We look for the biaxial strain in the (0001) plane that brings the minimum direct gap of SiC (wurtzite) to 3.99 eV, within 0.02 eV, using PBE calculations in Quantum ESPRESSO 7.5. The accessible settings are limited to -0.75, 0, +0.75 and +1.5 %.

A first run at +0.75 % yields 3.86 eV. Too low. With one run the direction is unknown, so a second run is made at -0.75 %. It gives 4.05 eV.

By a straight line through the last two points, the target lies at about -0.28 %. 0 % is nearest and gives 3.95 eV. No setting meets the target. -0.75 % and 0 % are neighbours whose results bracket 3.99 eV, but neither lies within the tolerance. The closer is 0 %, with 3.95 eV. A straight line between the two reaches 3.99 eV at about -0.30 %.

All runs described above, in the order they were made:

```
strain (%)  minimum direct gap (eV)
0.75                           3.86
-0.75                          4.05
0                              3.95
```